Which of 11 crystals of space group I4_1/amd has a minimum direct gap of 4.7 eV, within 0.2 eV? To answer this, the minimum direct gap was calculated one candidate at a time using r2SCAN in VASP.

For each of the candidates, the formation energy had already been calculated previously, and the values are listed below.

| candidate | formation energy (eV/atom) |
|---|---|
| BaAu2O2 | −1.306 |
| SiGe2 | 0.015 |
| LiLuO2 | −3.219 |
| BiVO4 | −2.148 |
| HfSiSe4 | −0.846 |
| ZrHfO4 | −3.795 |
| NaBiTe2 | −0.602 |
| YPO4 | −3.363 |
| ZrO2 | −3.755 |
| HfCdN2 | −0.971 |
| HfSiO4 | −3.528 |

The choice of candidates was guided by earlier results for crystals of space group I4_1/amd, which show that those with a higher formation energy mostly have a smaller minimum direct gap. Starting with HfCdN2, the minimum direct gap comes out as 2.1 eV. The result is too low, which points to a lower formation energy. The next candidate is therefore LiLuO2, with a formation energy of −3.219 eV/atom, and it gives 4.7 eV. That is within the tolerance, which identifies this crystal as the one being searched for.